Goal: a lattice parameter a of 5.67 Å for SrCaSn2O6 (P4/mmm), within 0.01 Å, by tuning the pressure. Calculations: PET-OMAD-S in UPET 0.3.1. I can only run the calculations at 0, 4, 8 and 12 GPa.

Starting at 0 GPa, I get 5.71 Å. Result is too high. From physics, pressure usually shortens the lattice parameters. Next I ran 8 GPa, and it gave 5.63 Å.

By a straight line through the last two results, the target lies at about 4.0 GPa. I ran the nearest setting, 4 GPa, and got 5.67 Å. This is within tolerance, so the search ends after three runs.